### Target maximum zone-centre phonon frequency without LO shift among crystals that contain indium

Which of 10 crystals that contain indium has a maximum zone-centre phonon frequency without LO shift of 360.5 cm⁻¹ within 20.0 cm⁻¹ is determined by PBEsol calculations in VASP, one candidate at a time.

Earlier calculations provide the volumes per atom below for the candidates.

```
candidate           volume per atom (Å³)
MgIn4CdO8 (F-43m)                   13.4
Sc3In (Cu3Au type)                  22.2
Lu2GaInO6 (P-3m1)                   13.4
ScInO3 (R3c)                        12.2
In4As3P (P-43m)                     27.5
Li2InAg (F-43m)                     17.0
GaInO3 (R32)                        11.2
In5SbP4 (R3m)                       27.1
In3BiO6 (R3)                        13.6
NaInSe2 (I4/mcm)                    24.7
```

Among crystals that contain indium, a larger volume per atom has mostly gone with a lower maximum zone-centre phonon frequency without LO shift in earlier results. The search uses this as a guide. The search begins with Lu2GaInO6, at 658.4 cm⁻¹. This is too high, so a crystal with a larger volume per atom is next: NaInSe2, at 24.7 Å³. It gives 235.4 cm⁻¹. A straight line through the last two results puts the target at a volume per atom of about 21.4 Å³. Of those left, Sc3In comes nearest (22.2 Å³) and gives 231.8 cm⁻¹. The result for Sc3In moved away from the target, against the rule of thumb, so the volume per atom does not decide alone. The search continues. Since the value falls short of the target, Li2InAg follows, with a smaller volume per atom (17.0 Å³) and a result of 353.4 cm⁻¹. The result meets the target of 360.5 cm⁻¹ within tolerance, and the search ends with this crystal after four runs.